Target: a density of 9.442 g/cm³ ± 0.200 g/cm³, sought among 11 crystals of space group F-43m. Each candidate is a separate PET-OMat-S calculation in UPET.

Known values of mean atomic mass for all candidates:

```
candidate  mean atomic mass (u)
MnGaPtRu                    105
MnNiRhSn                     84
HfCoNiRu                     99
LiInAuSn                    109
MnCoAgGe                     74
TiRh4W                      107
LiCdAuSn                    109
Li5BiO                       37
LaNdCrGa6                    84
ZrHfV4                       79
InCuPtPb                    145
```

The choice was guided by earlier results for crystals of space group F-43m: where the mean atomic mass is higher, the density is mostly higher as well.

1. The first candidate is MnGaPtRu, with a density of 12.314 g/cm³.
2. With the result too high, the next choice is ZrHfV4, which has a lower mean atomic mass (79 u). The calculation gives 7.990 g/cm³.
3. To bring the value up, a candidate with a higher mean atomic mass is needed. HfCoNiRu, whose mean atomic mass is 99 u, gives 11.645 g/cm³.
4. As the result exceeds the target, the next candidate has a lower mean atomic mass. MnNiRhSn (84 u) yields 9.396 g/cm³.

This crystal is therefore the one sought, and the search ends here.